We want to find the share of K replaced by Na at which KHS (Pmc2_1) has a refractive index at 193 nm of 2.248, give or take 0.010. The runs use PBEsol (shifted to the HSE06 gap) in VASP. For this question the available settings are 0, 25, 75 and 100 %. Intermediate values cannot be run.

At 100 %, the first calculation gives 2.306. Because the first run already sat at the end of the range and came out too high, every remaining setting lies on one side of it. We therefore continued with 25 % and obtained 2.088. A linear estimate from the last two runs puts the target near 80 %. We run at 75 %, the closest setting available, and get 2.245. With this result inside the tolerance, the search is complete. It took three runs in total.

All runs from this section are summarised below, listed in the order in which they were done.

<table>
<tr><th>share replaced (%)</th><th>refractive index at 193 nm</th></tr>
<tr><td>100</td><td>2.306</td></tr>
<tr><td>25</td><td>2.088</td></tr>
<tr><td>75</td><td>2.245</td></tr>
</table>